**Matching a target Young's modulus within crystals that contain molybdenum**

This brief looks among 12 crystals that contain molybdenum for one with a Young's modulus of 373 GPa, with a tolerance of 5 GPa. Runs use PET-OMat-S in UPET 0.3.1, one candidate at a time. The table below lists the formation energy of every candidate, taken from earlier calculations.

| candidate | structure | formation energy (eV/atom) |
|---|---|---|
| TiCu4Mo | F-43m | 0.13 |
| VMo2N3 | P-6 | -0.58 |
| FeMoBiP | Pm | 0.05 |
| WMoGe | R3m | 0.25 |
| Nb3W4Mo | Cmm2 | -0.02 |
| HfCo4Mo | F-43m | -0.13 |
| NbAl10Mo | R-3 | -0.23 |
| Fe2Ni2Mo | C2/m | 0.07 |
| ZrMoN2 | P-3m1 | -0.87 |
| Ru3MoSi4 | P-6m2 | -0.44 |
| Ni4WMo | C2/m | -0.09 |
| Ti2AlMo | P4/mmm | -0.34 |

I rely on a trend from earlier results for crystals that contain molybdenum: those whose formation energy is higher mostly have a Young's modulus that is lower.

Starting with FeMoBiP, I obtain 100 GPa. Since the value falls short, I move to a lower formation energy and choose ZrMoN2 (-0.87 eV/atom). The result is 371 GPa. The result is close enough to 373 GPa. I take this crystal as the answer.